## Finding the biaxial strain in the (001) plane at which Zr2HfTiO8 (Pm) attains a chosen effective electron mass

This section concerns the biaxial strain in the (001) plane needed for the effective electron mass of Zr2HfTiO8 (Pm) to reach 2.23 mₑ, within a tolerance of 0.05 mₑ. I ran PBE calculations in CP2K 2026.2 at successive settings. Calculations can be carried out only at the following settings: -3, -1.5, 0, +1.5 and +3 %.

I started the search at 0 %, which gave 1.26 mₑ. The result is too low, but one point cannot show the direction of change, so I added a run at +3 %. This gave 1.21 mₑ. This step went the wrong way, so the next run used −1.5 %, on the opposite side. It gave 1.30 mₑ. The value moved toward the target without reaching it. I therefore continued to −3 % and obtained 2.22 mₑ. With this value inside the tolerance, I stopped the search after four runs in total.